The lattice parameter c of TaNbN2 (P3m1) depends on the pressure. Which pressure gives 18.024 Å, within 0.003 Å? PBEsol calculations in VASP are used to find out. Runs are available only at 0, 2.5, 5 and 10 GPa.

Run 1 at 0 GPa gives 18.053 Å.

The value so far is too high. Since pressure usually shortens the lattice parameters, the next setting is 2.5 GPa. It gives 18.036 Å.

A straight line through the last two runs reaches the target at about 4.3 GPa. The nearest setting available is 5 GPa. It gives 18.023 Å.

That is close enough to 18.024 Å. Search done after three runs.

For reference, the table repeats all runs in the order they were carried out.

| pressure (GPa) | c (Å) |
|---|---|
| 0 | 18.053 |
| 2.5 | 18.036 |
| 5 | 18.023 |